### Which biaxial strain in the (001) plane puts the volume per atom of ZrTi3Si3Ge (Pm) where I want it

I am searching for the biaxial strain in the (001) plane that brings the volume per atom of ZrTi3Si3Ge (Pm) to 15.63 Å³, within 0.04 Å³. Each run is an r2SCAN calculation in VASP 6.6.1. My runs have to be done at one of -2.4, -1.2, 0, +1.2 and +2.4 %.

At 0 % the result is 15.83 Å³. So far the result is too high. I know that stretching a crystal usually gives it more volume, so the next setting to try was -2.4 %. It gave 15.42 Å³. A straight line through the last two runs reaches the target at about -1.2 %. The nearest setting available is -1.2 %, which gives 15.62 Å³. Close enough to 15.63 Å³. Search done.